The search looked for a band gap of 0.194 eV, within 0.020 eV, among 9 crystals that contain yttrium. Each candidate was calculated in turn in FLEUR at the PBE level. The mean atomic mass was already known for each candidate and is listed below.

```
candidate          mean atomic mass (u)
YSc2AlN4 (P2/m)                    32.7
YGa2N3 (P-3m1)                     45.1
YSc2GaN4 (P4/mmm)                  38.1
YScGe (I4/mmm)                     68.8
YMgAuSn (F-43m)                   107.2
LaYN2 (C2/m)                       64.0
YSc8InN10 (P-1)                    35.2
YZr2Hf (Pmm2)                     112.5
YSbTe4 (P-6m2)                    120.2
```

Among crystals that contain yttrium, a higher mean atomic mass had mostly gone with a smaller band gap in earlier results. The choice was guided by this. YSbTe4 was calculated first. Its band gap was 0.000 eV. Since the value fell short of the target, the next candidate was YMgAuSn, with a lower mean atomic mass of 107.2 u. Its result was 0.000 eV. Too low. The search moved to a lower mean atomic mass and chose LaYN2, at 64.0 u, which gave 0.181 eV. The crystal therefore met the requirement, and the search stopped here.